For YCu4Au (F-43m), we look for the biaxial strain in the (001) plane that brings the volume per atom to 15.415 Å³, allowing a tolerance of 0.030 Å³. Each run is a calculation with PBE in VASP 6.6.1. It is worth stating the constraint explicitly: the only settings available for runs are 0, +1.5, +3 and +4.5 %.

Starting at 0 %, we find 15.212 Å³.

The value so far is too low. Since stretching a crystal usually gives it more volume, the next setting should lie on the side this indicates, and so we take +1.5 %, which gives 15.410 Å³. With 15.410 Å³ at +1.5 %, the target is met. In total we needed two runs.